For MnFeP (P-62m), the share of P replaced by Sb was sought at which the density equalled 7.927 g/cm³ to within 0.050 g/cm³. All runs used r2SCAN in VASP. Runs were restricted to 0, 33.3, 66.7 and 100 %.

A first calculation at 0 % returned 6.816 g/cm³. The search started from an end setting, where the value was found to be too low. This left settings on one side only. 33.3 % followed and yielded 7.470 g/cm³. A straight-line estimate through the last two results gave roughly 57 %. Rounded to the nearest available setting, 66.7 %, this yielded 7.647 g/cm³. The last step went the right way but not far enough, so the next run was at 100 %. It gave 7.913 g/cm³. The result met the target of 7.927 g/cm³ within the tolerance, so no further runs were made.